At what biaxial strain in the (100) plane does the minimum direct gap of Bi2SeO2 (I4/mmm) reach 1.049 eV, to within 0.020 eV? We answer this with PBEsol calculations in the unnamed code. Since calculations could be done at 0, +1, +2 and +3 % only, the question must be answered among these values.

At 0 %, the starting point, the result is 1.441 eV.

The first run used a setting at the end of the available range, and its result was too high. Only settings on one side therefore remain, and the next to try is +2 %, which gives 1.186 eV.

Fitting a straight line to the last two runs puts the target at about +3.1 %. We take +3 %, as close as we can get, and find 1.049 eV.

We have thus reached 1.049 eV within the tolerance, and the search finishes here.